Which of 12 crystals of space group I-4m2 that contain phosphorus has a density of 4.2 g/cm³, within 0.1 g/cm³? Candidates are run in turn with PBEsol in the unnamed code. The table below gives the mean atomic mass of every candidate, known in advance.

```
candidate   mean atomic mass (u)
AlSb4As3P2                 80.07
In3SbP2                    88.03
Ga2CuPSe2                  65.32
Al2GaSb2P                  66.36
In5Sb2P3                   91.05
Al3Ga2P5                   37.53
Y2CuPSe2                   71.71
Al2In3P5                   55.33
Al5As2P3                   37.77
AlGa4As3P2                 59.26
CaZnNiP2                   45.22
Ga3As2P                    65.00
```

The choice of candidates follows a trend seen earlier for crystals of space group I-4m2 that contain phosphorus. Where the mean atomic mass is higher, the density is mostly higher as well.

The search begins with Y2CuPSe2, for which the result is 4.4 g/cm³. Too high. Moving to a lower mean atomic mass, Al2GaSb2P (66.36 u) is calculated and yields 4.3 g/cm³. Al2GaSb2P meets the target with 4.3 g/cm³, after two runs.